## Looking through crystals that contain lanthanum for a target density of states near the Fermi level

The goal here is to find, among 11 crystals that contain lanthanum, a crystal with a density of states near the Fermi level of 1.75 states/eV per atom, within 0.03 states/eV per atom. Each candidate is calculated separately with optB88-vdW in SIESTA 5.4.2. Before these calculations, the structures had been relaxed with another method, PBE.

We already have the mean atomic mass for all candidates, as listed below.

| candidate | mean atomic mass (u) |
|---|---|
| La2TiFeO6 (P4/mmm) | 48 |
| La2MoSbS2 (P-4m2) | 93 |
| La2FeCoO6 (P4/mmm) | 49 |
| LaTiAl2O6 (P4/mmm) | 34 |
| La2Al3Fe (R-3m) | 69 |
| La2MoSbSe2 (P-4m2) | 109 |
| La2MoSbTe2 (P-4m2) | 125 |
| La2Sn (P6_3/mmc) | 132 |
| LaAlPb (I4_1md) | 124 |
| La2AlBiO6 (P4/mmm) | 61 |
| LaRhGe3 (I4mm) | 92 |

Earlier results for crystals that contain lanthanum show that those with a higher mean atomic mass mostly have a higher density of states near the Fermi level. We use this to guide the choice of the next candidate. We begin with La2FeCoO6. Its density of states near the Fermi level comes out as 0.57 states/eV per atom. The value lies below the target. We therefore choose a crystal with a higher mean atomic mass, namely La2MoSbTe2 (125 u), which gives 0.98 states/eV per atom. Too low. The next choice is La2Sn, with a higher mean atomic mass of 132 u, and it yields 1.74 states/eV per atom. With a result this close to 1.75 states/eV per atom, this crystal is the answer, found after three runs.